### Finding the pressure that gives HfTi3O8 (C222) the wanted density

To find out at which pressure the density of HfTi3O8 (C222) equals 5.398 g/cm³ within 0.020 g/cm³, a series of PET-MAD-S 1.6 runs was made in UPET 0.3.1. Keep in mind that results exist only at 0, 4, 8, 12 and 16 GPa.

We start at 4 GPa, which gives 5.294 g/cm³.
So far the result is too low. We know that pressure raises the density, so the search moves to 8 GPa. That run gives 5.406 g/cm³.
That is within the tolerance, so the search stops here.